Strain along [0001] under uniaxial stress and the maximum zone-centre phonon frequency without LO shift of Mg2ZnO3 (P-3m1)

For Mg2ZnO3 (P-3m1), the question was at which strain along [0001] under uniaxial stress its maximum zone-centre phonon frequency without LO shift would equal 615.47 cm⁻¹, within 0.50 cm⁻¹. It was answered with PBEsol calculations run in the unnamed plane-wave code. The settings open to the runs were limited to -1.6, -0.8, 0, +0.8 and +1.6 %.

The first calculation was done at 0 % and gave 610.80 cm⁻¹. The result lay below the target, and a second point was needed to find the direction. At +1.6 % the value was 605.32 cm⁻¹. A straight line through the last two runs reached the target at about -1.36 %. The nearest available setting was -1.6 %, which gave 615.46 cm⁻¹. This met the target within the tolerance. In all, three runs were made.